Using Quantum ESPRESSO with PBEsol, candidates among 12 films that contain lead are calculated one by one until one has an ionisation energy of 4.77 eV, within 0.02 eV. Known band gap values for the candidates, from earlier calculations:

| candidate | crystal structure | film | band gap (eV) |
|---|---|---|---|
| Pb3SeS2(10-10) | P-3m1 | 14.6 Å | 0.689 |
| CdPbO2(010) | P2_1/m | 6.0 Å | 1.969 |
| HgPbTeS(11-20) | R3m | 7.2 Å | 1.119 |
| BaSn2PbS4(010) | C2/m | 6.3 Å | 0.640 |
| PbTe(001) | rock salt | 9.6 Å | 0.752 |
| Pb5SeS4(010) | Immm | 8.9 Å | 0.804 |
| ZrTiPb2O6(010) | Amm2 | 12.0 Å | 2.375 |
| Pb3TeSe2(110) | I4/mmm | 12.5 Å | 0.705 |
| Sn2Pb3Se4S(11-20) | R3m | 4.2 Å | 1.284 |
| Pb2TeS(11-20) | P3m1 | 4.3 Å | 1.125 |
| PbS2(100) | I4/mcm | 12.1 Å | 0.321 |
| Pb5TeSe2S2(100) | I4mm | 4.3 Å | 1.498 |

For films that contain lead, earlier results link a larger band gap with a higher ionisation energy in most cases. Candidates are picked with this in mind. The first calculation, for Pb3TeSe2(110), gives 4.45 eV. The result lies below the target. The next candidate therefore has a larger band gap: Pb2TeS(11-20), at 1.125 eV, which gives 4.78 eV. This is the crystal that was looked for, so the search stops here.